Which biaxial strain in the (0001) plane gives Si5PbN8 (R-3m) a mean nearest-neighbour distance of 1.8954 Å, within 0.0030 Å? Runs with PET-OMat-S in UPET 0.3.1 settle it. Calculations can be done at 0, +1.5, +3 and +4.5 % and at no other setting.

A run at 0 % yields 1.8688 Å. The value so far is too low. Since stretching a crystal usually moves its atoms apart, the next setting is +3 %. It gives 1.9023 Å. The results at 0 % and +3 % bracket the target. At +1.5 %, between the two, the result is 1.8868 Å. No setting meets the target. +1.5 % and +3 % are neighbours, and the target lies between their results, but neither is within the tolerance. The closest is +3 %, with 1.9023 Å. A straight line between the two results reaches 1.8954 Å at about +2.3 %.